Goal: one of 9 crystals that contain scandium with a transverse speed of sound of 2.8 km/s, within 0.1 km/s. Candidates are calculated singly with MACE-MPA-0 in MACE.

For every candidate, the mean atomic mass is known in advance and given below.

| candidate | mean atomic mass (u) |
|---|---|
| CsScPBr (R3m) | 72 |
| Sc3AlO (Pm-3m) | 36 |
| Y6ScGaN8 (P2/m) | 48 |
| Sc4Al3N7 (R3m) | 26 |
| Sc2AlGaCd2O8 (Pm) | 39 |
| YScAl2O6 (P4/mmm) | 28 |
| Ba2ScTaO6 (P4/mmm) | 60 |
| ScNbO4 (P2/c) | 34 |
| LaScAl2O6 (P-3m1) | 33 |

For crystals that contain scandium, earlier results link a higher mean atomic mass to a lower value of transverse speed of sound in most cases. I pick candidates with this in mind.

The first candidate is LaScAl2O6, with a transverse speed of sound of 3.7 km/s. That is too high, so I take a crystal with a higher mean atomic mass next: Sc2AlGaCd2O8, whose mean atomic mass is 39 u. It gives 2.8 km/s. This is the crystal I was looking for, so the search ends here.